# Biaxial strain in the (100) plane needed for a given density in Sc2TeS2 (Immm)

Sc2TeS2 (Immm): the biaxial strain in the (100) plane that gives a density of 3.62 g/cm³ within 0.01 g/cm³ is sought. Each run uses PBEsol in VASP. Only 0, +1.5, +3 and +4.5 % are open for calculation.

At +1.5 % the result is 3.79 g/cm³. As stretching a crystal usually lowers its density, a value that is too high calls for a step toward +3 %. That run gives 3.70 g/cm³.

A straight line through the last two runs reaches the target near +4.3 %. Nearest available setting +4.5 % gives 3.62 g/cm³. That meets the target of 3.62 g/cm³ within tolerance. Search closed after three runs.